At which biaxial strain in the (0001) plane does the mean nearest-neighbour distance of VGaC2 (P3m1) come to 1.908 Å, within 0.001 Å? This is determined below with PET-OMAD-S in UPET. The settings considered here are restricted to -1, 0, +1 and +2 %.

A first calculation at +1 % gives 1.915 Å.

It is known that stretching a crystal usually moves its atoms apart. With the current value too high, the calculation was therefore repeated at 0 %, which yielded 1.911 Å.

From a straight line through the two most recent results, the target is expected at about −0.8 %. The run is made at −1 %, the nearest available setting, and gives 1.908 Å.

The result is therefore sufficiently close to the target of 1.908 Å, and no further runs were needed.